The aim is to identify, among 12 films with (11-20) faces that contain antimony, a crystal whose ionisation energy is 4.320 eV within 0.050 eV. Calculations with PBEsol in VASP 6.6.1 are performed on one candidate at a time. The table below lists the mean nearest-neighbour distance of every candidate, taken from earlier calculations.

| candidate | crystal structure | film | mean nearest-neighbour distance (Å) |
|---|---|---|---|
| ZnSiSbAs(11-20) | R3m | 4.1 Å | 2.368 |
| Al2In3Sb4As(11-20) | R3m | 6.7 Å | 2.675 |
| Al2InSb3(11-20) | P3m1 | 6.7 Å | 2.692 |
| Al3Sb2As(11-20) | P3m1 | 4.2 Å | 2.517 |
| AlIn2Sb2As(11-20) | P3m1 | 6.6 Å | 2.655 |
| ZnSnSb2(11-20) | R3m | 4.4 Å | 2.657 |
| AlGa2SbP2(11-20) | P3m1 | 8.0 Å | 2.388 |
| Al4InSb5(11-20) | R3m | 8.8 Å | 2.677 |
| Ga2In2Sb3As(11-20) | – | 9 Å, As at the surface | 2.590 |
| CaZn2Sb2(11-20) | P-3m1 | 6.6 Å | 2.740 |
| SrZn2SbAs(11-20) | P3m1 | 6.5 Å | 2.637 |
| AlInSbP(11-20) | R3m | 8.4 Å | 2.501 |

Among films with (11-20) faces that contain antimony, previous calculations indicate that a larger mean nearest-neighbour distance generally accompanies a lower ionisation energy. The search is directed accordingly. The first calculation concerns SrZn2SbAs(11-20) and yields an ionisation energy of 3.850 eV. The value lies below the target. The next candidate is therefore AlInSbP(11-20), with a smaller mean nearest-neighbour distance of 2.501 Å, and its calculation yields 4.968 eV. A straight line through the last two results places the target at a mean nearest-neighbour distance of about 2.580 Å. Among the remaining candidates, Ga2In2Sb3As(11-20) comes nearest, with 2.590 Å, and gives 4.910 eV. Taken together with the guiding rule, the results place the mean nearest-neighbour distance of the desired crystal between 2.590 Å and 2.637 Å, in keeping with the target of 4.320 eV. No candidate yet to be examined has a mean nearest-neighbour distance in this range, and the search therefore concluded without a result. Of the crystals computed, SrZn2SbAs(11-20) came closest, with 3.850 eV.